Here we search among crystals. There are 8 crystals of space group I4/mmm that contain fluorine to choose from. We want a band gap of 3.05 eV (within 0.20 eV). Each calculation uses SIESTA 5.4.2 with vdW-DF-cx and covers one candidate.

Before we start, here is the volume per atom of each candidate, taken from earlier calculations.

```
candidate  volume per atom (Å³)
K2NiF4                   15.271
PbF4                     15.456
K2MgF4                   15.352
K2PdF4                   17.235
TiF4                     12.499
SnF4                     13.894
NaLi4F5                   9.630
Li4AgF5                  10.763
```

For crystals of space group I4/mmm that contain fluorine, past results show a trend. When the volume per atom is larger, the band gap is mostly smaller. We let this guide the search.

1. First up: SnF4. We get a band gap of 2.65 eV.
2. Since the value is too low, a crystal with a smaller volume per atom is chosen next. This is TiF4, with 12.499 Å³, and it gives 2.97 eV.

So this is the crystal that matches the target of 3.05 eV. The search ends.